Which biaxial strain in its plane brings ZrSnSe4 (single layer) to the target film height?

At which biaxial strain in its plane does the film height of ZrSnSe4 (single layer) come to 3.10 Å, within 0.01 Å? We answer this with PBE calculations in the unnamed plane-wave code. We can only run the calculation at 0, +1.5, +3 and +6 %.

The first run, at +6 %, gives 2.98 Å. A first run at the outermost setting gave a value that was too low. The only way to go from there is toward the other end, so we tried +3 % next and got 3.10 Å. With that, the result is within the tolerance and the search is done.